Which of the crystals of space group I-4m2 that contain antimony has the wanted formation energy?

The task is to find which of 11 crystals of space group I-4m2 that contain antimony has a formation energy of -0.24 eV/atom, within 0.02 eV/atom. The formation energy is calculated one candidate at a time with r2SCAN in GPAW 26.7.0. What we did know from the start is the mean atomic mass of each crystal:

```
candidate    mean atomic mass (u)
GeSb2Te4                    118.1
Al2GaSbAs2                   65.9
AlIn2Sb3                    103.7
GeSb2S4                      63.5
AlIn2SbAs2                   88.0
Ga2CuSbS2                    64.8
GeSb2Se4                     90.3
Al3SbAs2                     58.8
GeSb2Te2Se2                 104.2
GaSb                         95.7
Al3Sb2As                     66.6
```

The choice is guided by earlier results for crystals of space group I-4m2 that contain antimony: in those, a higher mean atomic mass mostly came with a higher formation energy.

1. For the first run I took AlIn2SbAs2, and the result is -0.38 eV/atom.
2. The value is too low. Going to a higher mean atomic mass leads to AlIn2Sb3 at 103.7 u, which gives -0.25 eV/atom.

That is close enough to -0.24 eV/atom, so the search stops with this crystal.